Locating the share of Si replaced by Ge that yields a desired formation energy for SiO2 (P4_12_12)

The aim is a formation energy of −2.8793 eV/atom (tolerance 0.0600 eV/atom) for SiO2 (P4_12_12), to be reached by varying the share of Si replaced by Ge. Calculations use PBEsol in Quantum ESPRESSO 7.5. No setting other than 0, 25, 50, 75 and 100 % can be sampled.

At 100 %, the initial calculation yields −1.6693 eV/atom. The opening run at the edge of the range produced a value that is too high. With one side excluded, the search continues at 75 %, which yields −1.9637 eV/atom. Right direction, insufficient step: we continue to 25 % and obtain −2.5669 eV/atom. The step was too small, though correctly directed. The next run, at 0 %, gives −2.8748 eV/atom. No further adjustment is required, as this result meets the tolerance.